The lattice parameter c of CuBSe2 (I-42d) was to be brought to 9.4545 Å, within 0.0200 Å, by choice of the pressure. The runs used SCAN in GPAW. Only the settings 0, 3, 6 and 12 GPa were available for the runs.

The first run, at 0 GPa, gave 9.6404 Å.

The result up to this point was too high, and pressure usually shortens the lattice parameters. The search therefore went on with 3 GPa, which gave 9.5468 Å.

A straight line through the last two runs reached the target at about 6.0 GPa. The nearest setting available, 6 GPa, gave 9.4625 Å.

The value lay within the tolerance, which ended the search.